**Tuning the lattice parameter a of YAlN2 (P3m1) by pressure**

This section determines the pressure at which the lattice parameter a of YAlN2 (P3m1) reaches 3.465 Å, within 0.003 Å. The answer is obtained from PBEsol calculations in CP2K. The available runs are restricted to the settings 0, 1.5, 3 and 6 GPa.

At 0 GPa, the first run yields 3.480 Å. It is known that pressure usually shortens the lattice parameters. With the present value too high, the appropriate next setting is 3 GPa, and it gives 3.453 Å. From the last two runs, a linear estimate puts the target at approximately 1.7 GPa. The next run is therefore at 1.5 GPa, the nearest setting available, and gives 3.466 Å. With this result the target of 3.465 Å is met within the tolerance, and the search ends.

Listed in chronological order, the runs were as follows.

| pressure (GPa) | a (Å) |
|---|---|
| 0 | 3.480 |
| 3 | 3.453 |
| 1.5 | 3.466 |